Target: mean nearest-neighbour distance of Ti5CN4 (R-3m) equal to 2.0641 Å, tolerance 0.0030 Å. Variable: biaxial strain in the (11-20) plane. Method: PBEsol. Program: VASP. Runs are available only at the following settings: -3, -2, -1 and 0 %.

Run 1, at -3 %: 2.0455 Å.

The current result is too low. It is known that stretching a crystal usually moves its atoms apart. Accordingly, -1 % is chosen next. Result: 2.0859 Å.

A straight line through the last two runs reaches the target at about -2.1 %. The nearest available setting is -2 %, which gives 2.0657 Å.

The result agrees with the target of 2.0641 Å within the tolerance. The search is complete after three runs.